Calculations with PBEsol+DMFT in w2dynamics 1.1.5 on the bands of Quantum ESPRESSO 7.5 are made, candidate by candidate, to find which of 13 crystals of three elements reaches a quasiparticle mass enhancement of 1.185 within 0.005. The crystal structures had been relaxed beforehand with r2SCAN+D3(BJ). DMFT describes the paramagnet at 600 K. Values of maximum lasting d-shell moment from earlier calculations are available for all candidates. They are given below.

| candidate | structure | max. lasting moment of a d shell (μB) |
|---|---|---|
| ZrTiTe4 | P2/m | 0.1 |
| VS6N2 | R3 | 0.2 |
| NbBSe | R-3m | 0.1 |
| Ti4Te5S3 | Cm | 0.1 |
| VSb2S6 | R3 | 0.4 |
| Hf3TiTe8 | R-3m | 0.2 |
| TiSeS | P6_3mc | 0.0 |
| TiNbSe | P4/nmm | 0.1 |
| Ni2PtSe6 | R-3 | 0.1 |
| TaMoS4 | P-3m1 | 0.0 |
| Nb2WS6 | P-6m2 | 0.2 |
| VP2S6 | R3 | 1.2 |
| TaNbS4 | P-3m1 | 0.2 |

Among crystals of three elements, a larger maximum lasting d-shell moment has mostly gone with a larger quasiparticle mass enhancement in earlier results. The choice of candidate is guided by this. The quasiparticle mass enhancement of TaMoS4, taken first, comes out as 1.004. A larger maximum lasting d-shell moment is sought because the last value is too low. The candidate VS6N2 (0.2 μB) is taken and gives 1.067. As the last value lies below the target, VSb2S6, with a larger maximum lasting d-shell moment of 0.4 μB, follows. It yields 1.183. The crystal sought is thereby found, and no further candidates are examined.